## Searching crystals that contain molybdenum for a target mean nearest-neighbour distance

Here 11 crystals that contain molybdenum are searched for a mean nearest-neighbour distance of 2.3408 Å, within 0.0200 Å, with one candidate at a time calculated by PBE in the unnamed code.

Each candidate's mean atomic mass is known beforehand and appears in the table below.

```
candidate          mean atomic mass (u)
ZrTi6MoS16 (Immm)                  41.1
WMoSi3Ge (Amm2)                    72.8
Ta3Mo3N4 (P4mm)                    88.7
MoO2 (rutile)                      42.6
Cs2HgMoF6 (Fm-3m)                  67.6
WMo3N4 (C2/m)                      66.0
WMo3N4 (Fmm2)                      66.0
W2MoS9 (Cmmm)                      62.7
TaCo3Ru3Mo (Pm)                    94.6
WMo3N4 (P-6m2)                     66.0
MoSb (WC type)                    108.9
```

The choice is guided by earlier results for crystals that contain molybdenum: in these, a higher mean atomic mass mostly comes with a larger mean nearest-neighbour distance. The first candidate is MoO2, and its mean nearest-neighbour distance comes out as 2.0125 Å. Since the result is too low, the next candidate has a higher mean atomic mass. This is WMoSi3Ge, at 72.8 u, and it gives 2.6218 Å. A straight line through the last two results puts the target at a mean atomic mass of about 58.9 u. Of those left, W2MoS9 comes nearest (62.7 u), and it gives 2.3422 Å. So W2MoS9, with 2.3422 Å, is the crystal sought, found after three runs.